**Search among crystals of space group Pm-3m for a specified band gap**

The aim is to identify, among 12 crystals of space group Pm-3m, one whose band gap equals 3.899 eV within 0.200 eV. Each candidate is calculated separately in VASP using HSEsol. The calculations start from structures that had already been relaxed at the PBEsol level. For all candidates, the mean atomic mass is available in advance, as shown below.

```
candidate  mean atomic mass (u)
Ba3SnO                   109.34
Sr3GeO                    70.30
HfTi3N4                   47.26
Ba3PbO                   127.04
Rb4I3Br                  100.31
Ce3InO                   110.24
Mg4SO3                    22.16
Mg3ZnS4                   33.32
K8SeS3                    40.66
Ba3GeO                   100.12
Ca3BiP                    72.04
Mg3ZnSeS3                 39.18
```

For crystals of space group Pm-3m, previous results show a tendency for the band gap to be smaller where the mean atomic mass is higher. This is used to guide the search. Ba3GeO is taken as the starting candidate, and its band gap is found to be 0.000 eV. With the value too low, Mg3ZnSeS3 is chosen next for its lower mean atomic mass of 39.18 u. The calculation returns 1.028 eV. This lies below the target. With its lower mean atomic mass of 22.16 u, Mg4SO3 is calculated next and gives 5.237 eV. Linear estimation from the two latest results points to a mean atomic mass near 27.57 u. The remaining candidate closest to this is Mg3ZnS4 (33.32 u), for which the result is 1.078 eV. The search ends here without a match. Judging by the results obtained so far and by the rule that guided the search, the crystal sought should have a mean atomic mass between 22.16 u and 33.32 u, yet none of the candidates not yet computed falls within that interval. The closest value found was that of Mg4SO3, at 5.237 eV.